## Finding the strain along [0001] under uniaxial stress for a target mean nearest-neighbour distance in AlIn2P3 (P3m1)

At which strain along [0001] under uniaxial stress does the mean nearest-neighbour distance of AlIn2P3 (P3m1) come to 2.482 Å, within 0.001 Å? This is answered with calculations in GPAW, using PBE. Runs can be carried out at -1.6, -0.8, 0, +0.8 and +1.6 % and at no other settings.

The search starts at 0 %. The result is 2.472 Å. The last value was too low. It is known that stretching a crystal usually moves its atoms apart. We therefore try +1.6 %. With this setting the result is 2.482 Å. The result lies within the tolerance. The search took two runs in total.